To find the uniaxial strain along z at which Te (P3_121) has a volume per atom of 36.1 Å³ (within 0.1 Å³), I ran a series of r2SCAN calculations with the unnamed code. Keep in mind that the available settings are limited to -0.79, 0, +0.72 and +1.05 %.

A first calculation at 0 % comes out at 36.4 Å³. At this point the result is too high. We know that stretching a crystal usually gives it more volume, so the search moves to -0.79 %, and that run gives 36.1 Å³. The result is within the tolerance, which ends the search after two runs.